The task is to find the pressure at which the entropy at 298 K of BaSnO3 (cubic perovskite) reaches 22.4 J/(K·mol of atoms), within 0.2 J/(K·mol of atoms). We answer it with PBEsol calculations in VASP. Here the available settings are 0, 5, 10 and 20 GPa, and results exist for no others.

We begin at 0 GPa and obtain 25.7 J/(K·mol of atoms). We started at one end of the available settings, and the value there is too high. Only the settings on the opposite side can help, so the next run uses 10 GPa and yields 23.8 J/(K·mol of atoms). The linear estimate from the last two runs is about 17.4 GPa, so the next run is at the nearest available setting, 20 GPa. It gives 22.5 J/(K·mol of atoms). That is close enough to the target, and the search is complete after three runs.